### Finding the strain along [110] under uniaxial stress at which Li2SnPb (P4/mmm) has the desired transverse strain

For Li2SnPb (P4/mmm), the strain along [110] under uniaxial stress is sought at which the transverse strain equals -0.3 % to within 0.1 %. The calculations use PBE in GPAW. The runs are restricted to the settings -3, -1.5, +1.5 and +3 %. Intermediate values cannot be computed.

A first run is made at -3 %. It gives 1.0 %. The value obtained is too high. Physically, a crystal that is stretched in one direction usually shrinks across it. The search accordingly proceeds to -1.5 %, with a result of 0.5 %. Drawing a straight line through the last two results places the target at about +0.9 %. The run is made at +1.5 %, the nearest setting, and gives -0.3 %. The result lies within the tolerance of the target value, so the search is complete after three runs.